Using PET-OMat-S in UPET, we search for the biaxial strain in the (0001) plane that gives YScAl2O6 (P-3m1) a volume per atom of 10.971 Å³, within a tolerance of 0.020 Å³. Keep in mind that the runs are limited to -3, -2, -1 and 0 %.

At 0 %, the first result is 11.305 Å³. We are too high at the moment. Recall that stretching a crystal usually gives it more volume. Following that, we try -1 % next, which gives 11.191 Å³. A straight line through the last two runs reaches the target at about -2.9 %. The nearest available setting is -3 %, and it gives 10.959 Å³. That meets the target, so we stop after three runs.